## Crystals that contain nitrogen: screening by formation energy

This section searches 11 crystals that contain nitrogen for one whose formation energy is -0.80 eV/atom, within 0.04 eV/atom. Each candidate is calculated separately with rev-vdW-DF2 in VASP 6.6.1. Earlier calculations give the following values of volume per atom for the candidates.

| candidate | volume per atom (Å³) |
|---|---|
| AlB3P2N2 (P-6m2) | 13.4 |
| YAlBN3 (Cmcm) | 11.0 |
| ScB7N8 (Imm2) | 9.6 |
| InAlN2 (P3m1) | 12.3 |
| HgPI2N (Amm2) | 31.5 |
| Al3B3SbN5 (Amm2) | 12.6 |
| ScB3N4 (Pm) | 8.2 |
| GaB5P2N4 (Amm2) | 12.2 |
| InBN2 (Pmma) | 12.7 |
| CaSiN2 (P-6m2) | 18.9 |
| FeBN2 (P-6m2) | 10.7 |

Earlier results for crystals that contain nitrogen show that a larger volume per atom mostly goes with a higher formation energy. This tendency guided the choice of candidates. The first calculation, for GaB5P2N4, yields a formation energy of -0.03 eV/atom. To lower the result, a candidate with a smaller volume per atom is selected: ScB3N4 (8.2 Å³), giving -1.10 eV/atom. By a straight line through the last two points, the target corresponds to a volume per atom of about 9.3 Å³. ScB7N8, with 9.6 Å³, is the closest of the remaining crystals and gives -0.78 eV/atom. ScB7N8 meets the target with -0.78 eV/atom, after three runs.